Among 15 crystals that contain zirconium, we look for a maximum zone-centre phonon frequency without LO shift of 828.83 cm⁻¹ within 30.00 cm⁻¹, running PBEsol calculations in VASP for one candidate at a time. Each candidate comes with a known mean atomic mass, listed below.

| candidate | structure | mean atomic mass (u) |
|---|---|---|
| ZrSiGeN4 | Cm | 35.4 |
| Zr2NbCN2 | I4mm | 52.6 |
| ZrMoN2 | R-3m | 53.8 |
| Ba2ZrTiO6 | Amm2 | 51.0 |
| ZrGeO4 | P-4m2 | 38.0 |
| BaZrAl2O6 | P2_1/c | 37.9 |
| ZrTiSn2O6 | P4mm | 47.3 |
| Zr2HfTiO8 | C2/m | 44.7 |
| ZrSiGe4N8 | R3m | 37.3 |
| Zr2Fe | I4/mcm | 79.4 |
| MgZrInIr | F-43m | 105.6 |
| CaZrPb2O6 | P4mm | 64.2 |
| PbZrO3 | Amm2 | 69.3 |
| Zr2SN2 | P6_3/mmc | 48.5 |
| Zr2HfSiO8 | C2/m | 43.1 |

Among crystals that contain zirconium, a higher mean atomic mass mostly goes with a lower maximum zone-centre phonon frequency without LO shift, according to earlier results. The search uses this to pick candidates.

1. First we calculate PbZrO3 and obtain 557.23 cm⁻¹.
2. The result is too low, so we move to a crystal with a lower mean atomic mass: Zr2HfSiO8, with 43.1 u. It gives 809.11 cm⁻¹.

This crystal meets the criterion, and the search closes.